## Finding the biaxial strain in the (0001) plane at which Ga2In2Se3S (P3m1) reaches a target band gap

We look for the biaxial strain in the (0001) plane that brings the band gap of Ga2In2Se3S (P3m1) to 0.176 eV (tolerance 0.010 eV), using PBEsol+D3(BJ) in Quantum ESPRESSO 7.5. All structures were relaxed with PBE+D3(BJ) before these calculations. Runs are possible only at -2, -1, 0, +1 and +2 %.

We start at 0 % and get 0.312 eV. The value lies above the target, and a single point gives no direction. We therefore try +2 % and get 0.170 eV. That is within the tolerance. The search ends after two runs.